### Screening crystals that contain aluminium by effective hole mass

The question is which of 11 crystals that contain aluminium has an effective hole mass of 0.42 mₑ, within 0.04 mₑ. The effective hole mass is calculated with r2SCAN in the unnamed code, one candidate at a time. For each candidate the band gap is already known from earlier calculations, and these values are collected in the following table.

```
candidate	band gap (eV)
Ca2AlAgTe4 (I-42m)	2.0
LaLu3Al4O12 (Im-3m)	3.7
Al2B4Sb2As3P (Cm)	0.7
Al2GaInP4 (P-4m2)	1.9
Y2Sc3AlN6 (C2)	0.9
ScAlIn4As6 (P3m1)	0.9
AlGa2In3N6 (P31m)	0.9
YAl2GaN4 (I4/mmm)	2.3
Li2AlGaO4 (C2/m)	5.7
Al3BAsP3 (Pmm2)	1.1
Al2Cu2SeS3 (C2)	2.0
```

Earlier results for crystals that contain aluminium point to a tendency for the effective hole mass to be larger when the band gap is larger, and the search makes use of this. The search opens with Al2B4Sb2As3P, for which the result is 0.25 mₑ. The value is too low, which points to a larger band gap. The next choice, Al3BAsP3 at 1.1 eV, yields 0.33 mₑ. Following a straight line through the last two results, the target should lie at a band gap of about 1.6 eV. The nearest candidate still available is Al2GaInP4, with 1.9 eV, and it gives 0.29 mₑ. The rule of thumb fails for Al2GaInP4, whose result lies further from the target than before. Evidently the band gap is not the only factor, and the search proceeds. Since the result lies below the target, the next candidate should have a larger band gap. The crystal YAl2GaN4, with 2.3 eV, gives 0.46 mₑ. This meets the target of 0.42 mₑ within the tolerance, so this crystal is the match, after four runs.